To find which of 14 crystals of space group Pm that contain arsenic has an estimated Vickers hardness of 3.33 GPa within 0.07 GPa, candidates are calculated one at a time with PET-OMAD-S in UPET 0.3.1.

Earlier calculations give the mean nearest-neighbour distance of each candidate, as listed below.

| candidate | mean nearest-neighbour distance (Å) |
|---|---|
| Ga2InBAs4 | 2.293 |
| AlGaSbAs | 2.509 |
| Al3InSb3As | 2.594 |
| Al3InAs4 | 2.474 |
| In4As3P | 2.593 |
| Al2In2SbAsP2 | 2.477 |
| GaInAsP | 2.435 |
| Al3GaSb2AsP | 2.466 |
| GaAl3As4 | 2.455 |
| Al4AsP3 | 2.337 |
| Al2In2Sb3As | 2.633 |
| Al8Sb3As2P3 | 2.438 |
| GaIn3As2P2 | 2.490 |
| Al2In3AsP2N2 | 2.191 |

The choice is guided by a trend seen in earlier results for crystals of space group Pm that contain arsenic: those with a larger mean nearest-neighbour distance mostly show a lower estimated Vickers hardness. The search starts with GaInAsP, whose estimated Vickers hardness comes out as 4.93 GPa. To bring the value down, a crystal with a larger mean nearest-neighbour distance is chosen: Al2In2Sb3As, at 2.633 Å. It gives 3.34 GPa. That matches the target of 3.33 GPa, and the search stops with this crystal.